## A crystal with a set maximum zone-centre phonon frequency without LO shift among crystals that contain osmium

Which of 10 crystals that contain osmium has a maximum zone-centre phonon frequency without LO shift of 305 cm⁻¹, within 10 cm⁻¹? The maximum zone-centre phonon frequency without LO shift is calculated for one candidate at a time, with PBEsol in GPAW. The table lists the mean atomic mass of all candidates, known beforehand.

| candidate | structure | mean atomic mass (u) |
|---|---|---|
| CoOs | CsCl type | 125 |
| LuYAgOs | F-43m | 140 |
| LuYAuOs | F-43m | 163 |
| OsPb | P2_13 | 199 |
| Al3GaOs2 | C2 | 89 |
| LuYZnOs | F-43m | 130 |
| LuYCuOs | F-43m | 129 |
| Ca2OsH6 | Fm-3m | 31 |
| HfOs | CsCl type | 184 |
| VAlOs2 | Heusler | 115 |

The search relies on earlier results for crystals that contain osmium. In these, the maximum zone-centre phonon frequency without LO shift is mostly lower where the mean atomic mass is higher. First: LuYAgOs. Result: 178 cm⁻¹. That is too low. Next comes a crystal with a lower mean atomic mass: LuYCuOs, at 129 u. It gives 183 cm⁻¹. The result is below the target. VAlOs2 has a lower mean atomic mass (115 u) and is tried next. It gives 357 cm⁻¹. By a straight line through the last two points, the target lies at a mean atomic mass of about 119 u. The next pick is CoOs (125 u), which gives 218 cm⁻¹. Search closed with no hit. Lower bound on mean atomic mass: 115 u. Upper bound: 125 u. Both come from the results so far and the rule behind the search. The untried candidates all lie outside these bounds. Nearest result: VAlOs2, 357 cm⁻¹.